Searching among crystals of four elements for a target effective electron mass

Which of 10 crystals of four elements has an effective electron mass of 0.510 mₑ, within 0.010 mₑ? The effective electron mass is calculated for one candidate at a time, with optB88-vdW in VASP 6.6.1. The geometries entering these calculations come from an earlier relaxation with PBEsol. The table below lists the band gap of every candidate, taken from earlier calculations.

\begin{tabular}{lrr}
\hline
candidate & structure & band gap (eV) \\
\hline
YCuSO & R3m & 1.073 \\
RbNaSeO4 & P-3m1 & 3.619 \\
Ga2InBiO6 & R3 & 1.659 \\
CsNaSeO4 & P-3m1 & 3.511 \\
Hf2TiSnO8 & Immm & 1.928 \\
Ge5Te2Se2S & Cm & 0.348 \\
Na2TaNbO6 & P4/m & 1.994 \\
KNaSeO4 & P-3m1 & 3.652 \\
CsRbHfF6 & P3m1 & 7.425 \\
Ga2SiGeO7 & Cm & 2.840 \\
\hline
\end{tabular}

Among crystals of four elements, a larger band gap has mostly been found together with a larger effective electron mass in earlier results. The search makes use of this.

We begin with RbNaSeO4, which gives 0.525 mₑ. Too high. We move to a smaller band gap and take CsNaSeO4, whose band gap is 3.511 eV. The result is 0.513 mₑ. Since this is within the tolerance, this crystal is the one that was looked for.